Finding the biaxial strain in the (001) plane at which the minimum optical phonon frequency of NbSi2 (I4/mmm) is 258 cm⁻¹, within 1 cm⁻¹, took several LDA calculations in VASP 6.6.1, which I describe below. Bear in mind that the calculations can be set up at -0.5, 0, +0.5 and +1 % and at no other settings.

To begin with I tried 0 %, which gave 267 cm⁻¹. It was too high, and without a second point I had no idea which way to go, so I ran -0.5 % as well, giving 274 cm⁻¹.

On a straight line through the previous two points the target falls at about +0.64 %. Taking the nearest setting, +0.5 %, gave 261 cm⁻¹. Since the last step helped but did not go far enough, I pushed on to +1 %, where the result was 256 cm⁻¹. The search ended without a match. The target of 258 cm⁻¹ lies between the results for the neighbouring settings +0.5 % and +1 %, but neither comes within the tolerance. +1 % is the closer one, giving 256 cm⁻¹. Interpolating linearly between the two, the target would be reached at about +0.80 %.